Among 11 crystals that contain magnesium, the task is to find a crystal whose minimum direct gap is 3.29 eV to within 0.20 eV. The minimum direct gap is calculated with HSE06@PBE, in GPAW, candidate by candidate. Before the calculations, the structures were relaxed using PBE. The candidates are listed below with their mean atomic mass, which is already known.

| candidate | structure | mean atomic mass (u) |
|---|---|---|
| Mg3Se2S | Imm2 | 43.8 |
| MgTaNbO6 | P4_2nm | 43.8 |
| MgZnRh4O8 | F-43m | 45.0 |
| MgBe3O4 | I-42m | 14.4 |
| MgGa2O4 | R3m | 32.5 |
| Mg2Hg4SeS5 | P3m1 | 90.9 |
| Mg2SiGeO6 | R3 | 24.5 |
| MgSnO3 | I4/mcm | 38.2 |
| MgSiN2 | P3m1 | 20.1 |
| MgBe3O4 | Cm | 14.4 |
| Mg3Zn5O8 | Imm2 | 33.0 |

The choice is guided by earlier results for crystals that contain magnesium: where the mean atomic mass is higher, the minimum direct gap is mostly smaller.

First comes MgBe3O4 (Cm). Its minimum direct gap is 7.28 eV.

As the value is above the target, MgZnRh4O8 is chosen next for its higher mean atomic mass of 45.0 u. It yields 2.54 eV.

The straight line through the two latest results meets the target at a mean atomic mass near 40.2 u. The next candidate, MgSnO3 (38.2 u), returns 3.19 eV.

This crystal is the one sought, and the search ends.